Searching crystals of two elements for a wanted maximum zone-centre phonon frequency without LO shift

The task was to find a crystal with a maximum zone-centre phonon frequency without LO shift of 152.1 cm⁻¹, within 20.0 cm⁻¹, among 14 crystals of two elements. Calculations used PET-OMat-S in UPET, one crystal after another.

We already had the mean atomic mass of all candidates. Here it is.

```
candidate,mean atomic mass (u)
Ti3Mn (Cmmm),49.63
VFe2 (CdI2 type),54.21
NiCu4 (C2/m),62.58
Mo4N3 (I4/mmm),60.83
AgO (P4_2/mmc),61.93
Mg2C (antifluorite),20.21
PtW (P4/mmm),189.46
Li3Mg (P6_3/mmc),11.28
SiGe (wurtzite),50.36
Ni3Au5 (P4mm),145.12
ZrCu (CsCl type),77.39
ZrO2 (P4_2/mnm),41.07
SiPb3 (P6_3mc),162.42
CoCu (P2/m),61.24
```

The choice followed earlier results for crystals of two elements. In these, the maximum zone-centre phonon frequency without LO shift was mostly lower where the mean atomic mass was higher. The first candidate was SiGe. Its maximum zone-centre phonon frequency without LO shift came out as 397.6 cm⁻¹. Above the target. A crystal with a higher mean atomic mass was needed. We took Ni3Au5 (145.12 u), which gave 229.9 cm⁻¹. Fitting a straight line to the last two results gave a mean atomic mass of about 189.08 u. The next run was on PtW, with 189.46 u. The value was 154.3 cm⁻¹. This crystal met the target of 152.1 cm⁻¹. The search ended.